Here the question is which of 10 crystals that contain caesium gives a formation energy of -2.10 eV/atom. A deviation of 0.06 eV/atom is allowed. The formation energy is calculated candidate by candidate, using PBE+U in VASP.

No calculation is needed for the mean atomic mass. It is known for every candidate, as listed.

```
candidate     structure  mean atomic mass (u)
CsVGaO4            Imm2                 45.37
Cs2V2OF10          P2/c                 38.25
Cs2RbFe3F9         R-3m                 45.99
Cs5KFe2O5            Cm                 68.87
CsRb2Mn3F9     P6_3/mmc                 42.64
CsRb2CoF5        P4/mbm                 50.86
CsBaNiO3           Cmce                 62.82
Cs2NaCrF6          R-3m                 45.48
CsSrVO4      P2_12_12_1                 47.92
Cs2Rb2Co2O5        C2/c                 57.69
```

Earlier results cover crystals that contain caesium. In them, the formation energy is mostly higher where the mean atomic mass is higher. This helps decide which candidate to try.

CsSrVO4 is calculated first. The result is -2.74 eV/atom.

This lies below the target. A higher mean atomic mass should help. Cs2Rb2Co2O5 is taken next, with a mean atomic mass of 57.69 u. The result is -1.51 eV/atom.

The last two results define a straight line. That line meets the target at a mean atomic mass near 53.00 u. So CsRb2CoF5 is next, at 50.86 u. It yields -2.71 eV/atom.

Consider where the search now stands. Judging by the results and the search rule, the wanted mean atomic mass lies between 50.86 u and 57.69 u. Every candidate still untried falls outside this interval. The best result so far is that of Cs2Rb2Co2O5. It reached -1.51 eV/atom. The search therefore closes without a match.